The question is which pressure gives NiAs (NiAs type) a longitudinal speed of sound of 5.691 km/s, with a tolerance of 0.020 km/s. Runs with PBEsol in VASP settle it. The calculations cover only the settings 0, 2, 4 and 8 GPa.

The search opens with a run at 0 GPa. It yields 5.319 km/s. The search begins at one end of the available settings. The result lies below the target, which points the search inward. The run with 4 GPa follows and gives 5.511 km/s. Drawing a straight line through the last two results, we expect the target at about 7.7 GPa. The nearest setting we can use is 8 GPa, which yields 5.687 km/s. With this value inside the tolerance, the search stops. It takes three runs in all.